HfTi2SiO8 (Pmmm): pressure required for a target lattice parameter c

For HfTi2SiO8 (Pmmm), the aim is a lattice parameter c of 6.430 Å, within 0.004 Å, by adjusting the pressure. Each run is calculated with PBEsol in VASP. No settings other than 0, 2.5, 5 and 7.5 GPa were accessible to the calculations.

The first run, at 0 GPa, gives 6.508 Å. It is known that pressure usually shortens the lattice parameters. As the current value is too high, the next run uses 2.5 GPa and gives 6.480 Å.

A straight line through the last two runs reaches the target at about 7.0 GPa. The nearest available setting, 7.5 GPa, gives 6.430 Å. This falls within the tolerance, which concludes the search.